The aim here is to find the pressure at which Cd4SnTe2S3 (I4mm) has a volume per atom of 24.552 Å³, to within 0.040 Å³, using PET-OMat-S in UPET 0.3.1. We can run calculations at 0, 0.5, 1 and 1.5 GPa, and at no other settings.

We start at 0 GPa, which gives 25.311 Å³. So far the value is too high. Since pressure lowers the volume per atom, the next run moves to the side that this points to, with 1 GPa, and gives 24.785 Å³. From a linear estimate based on the last two runs, the target lies at about 1.44 GPa. Running at 1.5 GPa, the nearest available setting, yields 24.531 Å³. This meets the tolerance, and the search ends here, having taken three runs in total.